The task is to find, among 14 crystals of space group Cm, one whose minimum direct gap is 0.796 eV to within 0.080 eV. Each candidate is calculated separately with r2SCAN+D3(BJ) in VASP 6.6.1. The structures used here come from an earlier relaxation with r2SCAN. The mean atomic mass of every candidate is already known and is listed below.

```
candidate	mean atomic mass (u)
AlGaIn4As6	83.8
Al4Ga2Sb5As	77.6
Al5In2As6P	60.4
Ga6As5P	68.7
Ga3AlN4	36.5
Al6As5P	47.3
MgZnO2	30.4
Zn3CdO4	46.6
Al2AsP	40.0
AlGaIn4N6	53.3
AlGa3As2P2	56.0
Al2Ga2InAs5	68.3
In6As5P	91.2
MgZn3O4	35.6
```

In crystals of space group Cm, as earlier results show, the minimum direct gap is mostly smaller where the mean atomic mass is higher. This points to which candidate to take.

Our first choice is AlGaIn4As6, and its minimum direct gap is 0.455 eV. Since the value is too low, we choose Al4Ga2Sb5As, whose mean atomic mass is lower, at 77.6 u. Its result is 0.834 eV. Since this result lies within the tolerance, this crystal is the one sought.